The question is which pressure gives GaCuO2 (R-3m) a maximum zone-centre phonon frequency without LO shift of 729 cm⁻¹, allowing 2 cm⁻¹. It is settled by PBEsol calculations in VASP. Of all possible settings, only 0, 2.5, 5, 7.5 and 10 GPa are covered by calculations.

The first run, at 0 GPa, gives 705 cm⁻¹.
Too low a value at the very first setting, which lies at one end of the range, leaves settings on one side only. Of these, 5 GPa is tried next and gives 730 cm⁻¹.
The search is complete after two runs, since the result lies within the tolerance.